# Finding the share of Si replaced by Ge that gives Ni2PdPtSi4 (Pm) the wanted shear modulus

I want to find the share of Si replaced by Ge at which Ni2PdPtSi4 (Pm) has a shear modulus of 63.29 GPa, to within 0.60 GPa. The runs use PET-OMat-S in UPET. The calculations can be set up at 25, 50, 75 and 100 %, and at no other settings.

First run: at 75 %, the value is 52.89 GPa. Too low so far. Since a single run gives no direction, a second one follows at 50 %, with 55.90 GPa. The last step went the right way but not far enough, so the next run is at 25 %. It gives 62.90 GPa. This lies within the tolerance of the target, so the search ends here.